Which of 13 films with (100) faces has an ionisation energy of 2.74 eV, within 0.20 eV? The ionisation energy is calculated with LDA in SIESTA for one candidate at a time. The crystal structures used in these calculations had previously been relaxed with PBEsol. For each candidate, the band gap is known from earlier calculations and is given below.

| candidate | crystal structure | film | band gap (eV) |
|---|---|---|---|
| CsNa3O2(100) | C2/m | 13.4 Å | 1.31 |
| Si2CN4(100) | Aea2 | 11.0 Å | 3.58 |
| Li3Al2GaO6(100) | C2/m | 13.0 Å | 2.43 |
| AlNO4(100) | P2_1 | 3.9 Å | 5.02 |
| Al5As4P(100) | I-4m2 | 8.0 Å | 1.10 |
| YScO3(100) | C2/m | 5.8 Å | 3.85 |
| ScInO3(100) | C2/m | 11.5 Å | 1.97 |
| Y2Sc3N5(100) | C2/m | 19.0 Å | 0.34 |
| K2PtH4(100) | I4/mmm | 14.2 Å | 2.28 |
| Ag2Se(100) | P2_12_12_1 | 9.0 Å | 0.96 |
| AlGaInAs3(100) | Imm2 | 4.1 Å | 1.51 |
| Sr2ScVO6(100) | I4/m | 8.3 Å | 1.58 |
| TaNO(100) | C2/m | 6.2 Å | 2.25 |

Among films with (100) faces, a larger band gap mostly goes with a higher ionisation energy, according to earlier results. The search makes use of this.

The first candidate is TaNO(100), with an ionisation energy of 7.52 eV. This result is too high, so the next candidate has a smaller band gap: Y2Sc3N5(100), with 0.34 eV. It gives 2.93 eV. The crystal therefore meets the requirement, and no further candidate is examined.